**Searching crystals that contain antimony for a wanted band gap**

The goal is a band gap of 2.13 eV, within 0.10 eV. The candidates are 12 crystals that contain antimony. We compute them one by one using mBJ in VASP. One point on the geometry. The structures come from an earlier relaxation with PBEsol. Each candidate comes with a known mean atomic mass. The table shows these values.

```
candidate      structure  mean atomic mass (u)
Al5InSb6              Pm                    82
Al3GaSb4            P3m1                    80
InAlSb2              R3m                    96
In3SbAsP            Imm2                    95
Al4SbAs2P          P-42m                    51
In5SbP4              I-4                    82
Sr2GaSbO6         P4/mbm                    46
HfSnPb4Sb2O13         Cm                    75
KHgSb           P6_3/mmc                   120
Mg6SbPN2          P4/mmm                    33
CsHgSb          P6_3/mmc                   152
Li2TaSbO6             R3                    41
```

Among crystals that contain antimony, earlier results link the two properties. A higher mean atomic mass mostly comes with a smaller band gap. That guides the next choice.

1. First up is KHgSb, which gives 0.00 eV.
2. That is too low. So we want a crystal whose mean atomic mass is lower. We take Sr2GaSbO6, with a mean atomic mass of 46 u. It gives 2.20 eV.

This meets 2.13 eV within the tolerance. So the search has found its crystal.